# Selecting among crystals of two elements by minimum direct gap

Goal: a minimum direct gap of 2.35 eV, within 0.30 eV, among 8 crystals of two elements. Candidates are calculated singly with PBE+D3 in VASP.

Before the search, the volume per atom of each candidate is known from previous calculations, as listed below.

| candidate | volume per atom (Å³) |
|---|---|
| GaAs (wurtzite) | 23.2 |
| Na2S (antifluorite) | 22.4 |
| GaAs (zinc blende) | 23.3 |
| Na2S3 (Cmc2_1) | 20.9 |
| BeSe (zinc blende) | 17.0 |
| ZnS (wurtzite) | 19.5 |
| MgF2 (fluorite) | 10.2 |
| LiF (rock salt) | 8.0 |

Earlier results for crystals of two elements show that those with a larger volume per atom mostly have a smaller minimum direct gap. This guides the choice of the next candidate.

1. Starting with GaAs (zinc blende), the minimum direct gap comes out as 0.30 eV.
2. This is too low, so the next candidate has a smaller volume per atom: Na2S3, at 20.9 Å³. It gives 1.35 eV.
3. The linear estimate from the last two results places the target near a volume per atom of 18.6 Å³. The closest candidate left is ZnS (19.5 Å³), which yields 2.23 eV.

That meets the tolerance. The search ends here after three runs.